The question is which of 9 crystals with the rutile structure has a volume per atom within 0.400 Å³ of 17.380 Å³. Calculations with SevenNet-l3i5 in SevenNet 0.13.0 are made for one candidate after another. The following table lists the mean atomic mass, which is known for every candidate.

| candidate | mean atomic mass (u) |
|---|---|
| NbS2 | 52 |
| MgH2 | 9 |
| MoO2 | 43 |
| NiF2 | 32 |
| Ti2N | 37 |
| RhO2 | 45 |
| OsSe2 | 116 |
| OsS2 | 85 |
| HfO2 | 70 |

Within crystals with the rutile structure, earlier results show a trend. Those whose mean atomic mass is higher mostly have a volume per atom that is larger. This trend guides which candidate is taken next.

The first candidate is Ti2N. Its volume per atom comes out as 12.449 Å³.

A result that is too low calls for a higher mean atomic mass. The candidate OsS2 has 85 u. It yields 17.434 Å³.

With this result, the target of 17.380 Å³ is met within the tolerance. The crystal sought has thus been found.